## Tuning the minimum direct gap of AlCuAsCl (R3m) by varying the biaxial strain in the (0001) plane

The question was at which biaxial strain in the (0001) plane AlCuAsCl (R3m) would have a minimum direct gap of 2.02 eV, to within 0.02 eV. Calculations with HSE03 in VASP were used to answer it. The crystal structures used here had been relaxed beforehand with PBEsol. The only settings at which runs could be carried out were -2.4, -1.2, 0, +1.2 and +2.4 %.

The first setting tried was 0 %, and the result was 2.08 eV. The value was above the target. Since one run could not show the direction, a second run was made at -1.2 %, which gave 1.99 eV. Although the target of 2.02 eV fell between the results of -1.2 % and 0 %, neither of these neighbouring settings came within the tolerance, so the search found no setting. The nearest result was 1.99 eV, obtained with -1.2 %. Linear interpolation placed the target at roughly -0.8 %.